**Selecting from crystals that contain lithium by effective hole mass**

We seek a crystal among 12 crystals that contain lithium with an effective hole mass of 1.61 mₑ, within 0.06 mₑ. The effective hole mass is computed for one candidate at a time. The calculations use LDA in GPAW. Each candidate's band gap was calculated before. The values are listed here.

```json
[
  {"candidate": "CaLiP (P-62m)", "band gap (eV)": 1.203},
  {"candidate": "Ba3SrLi4P4 (C2/m)", "band gap (eV)": 0.801},
  {"candidate": "LiAlSe2 (R-3m)", "band gap (eV)": 1.424},
  {"candidate": "BaLiBi (P-6m2)", "band gap (eV)": 0.318},
  {"candidate": "LiInO2 (I4_1/amd)", "band gap (eV)": 2.082},
  {"candidate": "Rb2LiBiCl6 (P4/mmm)", "band gap (eV)": 1.296},
  {"candidate": "NaLi2P (Heusler)", "band gap (eV)": 1.304},
  {"candidate": "LiScBr4 (Cmmm)", "band gap (eV)": 1.923},
  {"candidate": "Li2MoGeO6 (R-3)", "band gap (eV)": 2.476},
  {"candidate": "BaSr3Li4P4 (C2/m)", "band gap (eV)": 0.983},
  {"candidate": "Li5AgCl6 (C2/m)", "band gap (eV)": 3.524},
  {"candidate": "NaLi2Bi (Heusler)", "band gap (eV)": 0.350}
]
```

Among crystals that contain lithium, a larger band gap mostly goes with a larger effective hole mass. Earlier results show this. We use it to pick the next candidate.

1. The search begins with NaLi2P. It gives 0.35 mₑ.
2. The value is too low. We choose Li5AgCl6, whose band gap is larger, at 3.524 eV. It returns 1.60 mₑ.

That is the crystal we wanted. The search took two runs.